Screening crystals of space group I-4 for a target formation energy

Using PBE in VASP, we calculate the formation energy of one candidate after another from 9 crystals of space group I-4 until one comes within 0.030 eV/atom of -0.374 eV/atom.

For each candidate we already know the mean atomic mass, as listed below.

```
candidate	mean atomic mass (u)
LiGe2BiP4	60.63
KGe2BiP4	64.65
AlIn4As5	86.09
V2CoP	47.95
K2HgSiSe4	77.84
Cu2HgSiS4	60.50
NaGe2BiP4	62.64
HfSi5N8	30.78
GaInCu2S4	54.98
```

Within crystals of space group I-4, earlier calculations suggest that a higher mean atomic mass usually comes with a higher formation energy. That tendency guides which candidate is tried next.

1. Starting with GaInCu2S4, we obtain a formation energy of -0.530 eV/atom.
2. That is too low, so the next candidate is a crystal with a higher mean atomic mass: LiGe2BiP4, whose mean atomic mass is 60.63 u. It gives -0.045 eV/atom.
3. Assuming a straight line through the last two results gives an estimated mean atomic mass of 56.80 u. Of the candidates still open, Cu2HgSiS4, with 60.50 u, is closest. It gives -0.368 eV/atom.

The result fits the target, so this is the crystal in question. In all, three runs were made.